This search looks for the pressure that brings the volume per atom of Li2Te (antifluorite) to 21.5 Å³ within 0.1 Å³. All runs use r2SCAN in VASP 6.6.1. Only the settings 0, 0.5, 1 and 2 GPa were available for the runs.

Starting at 0 GPa, the calculation gives 22.9 Å³. The value so far is too high. Since pressure lowers the volume per atom, the next setting is 1 GPa, which gives 22.1 Å³. From a linear estimate through the last two runs, the target lies near 1.75 GPa, so the next run is at 2 GPa, the closest setting available. It gives 21.5 Å³. That result lies close enough to 21.5 Å³, so no further run is needed.